At what share of Si replaced by Sn does the density of VCoSi (half-Heusler) come to 7.13 g/cm³ within 0.09 g/cm³? I determined this with PBE calculations in Quantum ESPRESSO. The available runs cover 0, 25, 50, 75 and 100 % and nothing in between.

My first calculation is at 100 %. It gives 7.76 g/cm³. My first run used a setting at one end of the available range, and the value came out too high. That left only the settings on one side. I ran 50 % next, and it gave 6.87 g/cm³.

The linear estimate from the last two points is 65 %. I take 75 % as the nearest available setting. It gives 7.34 g/cm³. No available setting hits the target of 7.13 g/cm³ within the tolerance. It lies between the results of 50 % and 75 %, which are next to each other. Of these two, 75 % comes closest, giving 7.34 g/cm³. By a straight line between them, the target would be reached at about 64 %.